At which strain along [110] under uniaxial stress does the volume per atom of GaInP2 (P-4m2) come to 22.571 Å³, within 0.009 Å³? We answer this with PBEsol calculations in VASP 6.6.1. The available settings are limited to -0.75, 0, +0.75 and +1.5 %.

Run 1 at +1.5 % gives 22.744 Å³. The value so far is too high. Since stretching a crystal usually gives it more volume, the next run used 0 %, which gave 22.629 Å³.

A straight line through the last two results meets the target at about -0.76 %, so we run at the nearest available setting, -0.75 %, and get 22.573 Å³. This is within tolerance of the target, so the search ends.

The runs described above are collected below in the order they were carried out.

\begin{tabular}{lr}
\hline
strain (\%) & volume per atom (Å³) \\
\hline
1.5 & 22.744 \\
0 & 22.629 \\
-0.75 & 22.573 \\
\hline
\end{tabular}